### Screening crystals that contain oxygen for a target density

This section follows a search through 12 crystals that contain oxygen for a density of 2.845 g/cm³, with a tolerance of 0.200 g/cm³, where each candidate was calculated in turn with rSCAN in VASP 6.6.1.

Known values of the mean atomic mass for all candidates are collected in the following table.

```json
[
  {"candidate": "Sr2NbAlO6", "structure": "P4/mmm", "mean atomic mass (u)": 39},
  {"candidate": "LaAlO3", "structure": "P3m1", "mean atomic mass (u)": 43},
  {"candidate": "MgTa2O6", "structure": "C2/m", "mean atomic mass (u)": 54},
  {"candidate": "SnO2", "structure": "I4_1/amd", "mean atomic mass (u)": 50},
  {"candidate": "LaAlO3", "structure": "cubic perovskite", "mean atomic mass (u)": 43},
  {"candidate": "HfTi3O8", "structure": "C2/m", "mean atomic mass (u)": 38},
  {"candidate": "InAgO2", "structure": "R-3m", "mean atomic mass (u)": 64},
  {"candidate": "NdO", "structure": "rock salt", "mean atomic mass (u)": 80},
  {"candidate": "AlO", "structure": "I4/mmm", "mean atomic mass (u)": 21},
  {"candidate": "K2MgC2O6", "structure": "R-3m", "mean atomic mass (u)": 20},
  {"candidate": "Li2NbVO6", "structure": "Fm-3m", "mean atomic mass (u)": 25},
  {"candidate": "Zr2GeSnO8", "structure": "Cmm2", "mean atomic mass (u)": 42}
]
```

The choice of candidates was guided by a trend seen earlier for crystals that contain oxygen: where the mean atomic mass is higher, the density is mostly higher as well. The first candidate is SnO2, whose density comes out as 6.166 g/cm³. To bring the value down, the search moves to a lower mean atomic mass and takes K2MgC2O6 (20 u), which gives 2.835 g/cm³. This is the crystal that was sought, and the search ends here.